# Finding the share of Ac replaced by La that gives Ac (fcc) a wanted density

At which share of Ac replaced by La does the density of Ac (fcc) reach 7.792 g/cm³, within 0.090 g/cm³? We answer this with r2SCAN calculations in the unnamed code. The choice is limited to 0, 25, 50, 87.5 and 100 %, the only settings at which runs can be made.

We start at 0 % and get 8.173 g/cm³. The first result, taken at an end of the range, was too high. That leaves settings on one side only, so we go on with 25 %, which yields 7.790 g/cm³. That is close enough to the target of 7.792 g/cm³, and we are done after two runs.